The shear strain between [110] and [001] at which the mean nearest-neighbour distance of MnGa4 (Im-3m) reaches 2.4348 Å, within 0.0005 Å, is sought by calculations with rVV10 in the unnamed code. Runs are restricted to 0, +1.5, +3 and +4.5 %.

The first run, at 0 %, gives 2.4413 Å. The first run was made at one end of the available settings, and its value was too high. Only settings on one side remain, so +3 % was run next. It gave 2.4346 Å. The result is close enough to 2.4348 Å, so the search is ended. In total, two runs were made. For exactly 2.4348 Å, interpolation between the runs indicates a setting of about +2.91 %.